Target maximum zone-centre phonon frequency without LO shift among crystals that contain molybdenum

Among 12 crystals that contain molybdenum, the workflow seeks one with a maximum zone-centre phonon frequency without LO shift within 20 cm⁻¹ of 459 cm⁻¹, calculating the maximum zone-centre phonon frequency without LO shift with PET-MAD-S 1.6 in UPET 0.3.1 for one candidate at a time. From earlier calculations, the candidates have the following values of mean nearest-neighbour distance:

| candidate | structure | mean nearest-neighbour distance (Å) |
|---|---|---|
| ReWMoSe9 | P3m1 | 2.298 |
| NbMo3 | P4/mmm | 2.762 |
| MoP | WC type | 2.455 |
| ZrMo4N5 | Immm | 2.143 |
| Ti2NbMoN4 | Cmmm | 2.145 |
| HfMo2N3 | C2/m | 2.184 |
| Ta2WMo3 | Amm2 | 2.726 |
| TiMo3 | P4/mmm | 2.727 |
| Mg2MoN2F | P-6m2 | 1.976 |
| WMoSi4 | P4/nmm | 2.580 |
| W2MoS9 | Cmmm | 2.327 |
| W2MoSi3C3 | I4mm | 2.004 |

For crystals that contain molybdenum, the maximum zone-centre phonon frequency without LO shift is mostly lower where the mean nearest-neighbour distance is larger, according to earlier results. The next candidate is chosen on this basis.

Run 1: ZrMo4N5, giving 627 cm⁻¹. This is too high, so the next candidate has a larger mean nearest-neighbour distance: W2MoS9, with 2.327 Å. It gives 448 cm⁻¹. W2MoS9 gives 448 cm⁻¹, which meets the target of 459 cm⁻¹. The search took two runs.